Our task is to find the strain along [110] under uniaxial stress at which GaCuS2 (I-42d) has a mean nearest-neighbour distance of 2.2885 Å, within 0.0007 Å. Calculations with r2SCAN, run in VASP, will answer it. Only the settings -3, -2, -1 and 0 % are open to calculation, and no values in between can be tried.

At 0 %, the starting point, the result is 2.2942 Å. So far the value is too high. Physics gives a clear hint here: stretching a crystal usually moves its atoms apart. Following that hint, we move to -2 % and obtain 2.2846 Å. A linear estimate from the last two runs puts the target near -1.2 %. The nearest setting we can use is -1 %, and it gives 2.2889 Å. That is close enough to the target of 2.2885 Å, so we stop.